At what thickness of a film with (010) faces would the density of states near the Fermi level of TaWMo (Fmm2) reach 0.96 states/eV per atom, within 0.02 states/eV per atom? Calculations with PBE in Quantum ESPRESSO 7.5 were used to find out. Only a fixed set of settings was available for the simulations: 4.6, 6.9, 9.2 and 11.5 Å.

At 9.2 Å, the starting point, the result was 0.73 states/eV per atom. The value was below the target, but one run gave no direction, so the next was made at 4.6 Å, giving 1.19 states/eV per atom. The target lay between the results at 4.6 Å and 9.2 Å, so the next run was at 6.9 Å, between them. It gave 0.97 states/eV per atom. The value was within the tolerance of the target, which ended the search after three runs.